We look for the pressure that gives Sb (Pm-3m) a volume per atom of 28.491 Å³, within 0.040 Å³, using PET-MAD-S 1.6 calculations in UPET. The available runs cover 0, 0.5, 1 and 1.5 GPa and nothing in between.

At 0 GPa, the first calculation yields 29.267 Å³. It is known that pressure lowers the volume per atom. With the current value too high, the search moves to 1 GPa and obtains 28.737 Å³. A linear estimate based on the last two runs lands at about 1.46 GPa, so the next run uses 1.5 GPa, the nearest available setting. It gives 28.492 Å³. With the target reached within the tolerance, no further runs are needed. In total the search took three runs.